Volume per atom of MoS2 (3R-MoS2 type) against biaxial strain in the plane normal to [001], aiming for a target value

Runs with PBE+D3(BJ) in the unnamed plane-wave code are used to pin down the biaxial strain in the plane normal to [001] at which the volume per atom of MoS2 (3R-MoS2 type) equals 16.40 Å³, to within 0.01 Å³. Worth bearing in mind that runs are limited to -4.68, -3.39, -3.27 and 0 %.

First run at 0 %: 17.22 Å³. -3.39 % was chosen next because stretching a crystal usually gives it more volume and the last value was too high. It comes out at 16.37 Å³. Drawing a straight line through the last two points puts the target near -3.27 %. We run the nearest available setting, -3.27 %, and get 16.40 Å³. Inside the tolerance, so no further runs are needed. Three runs in all.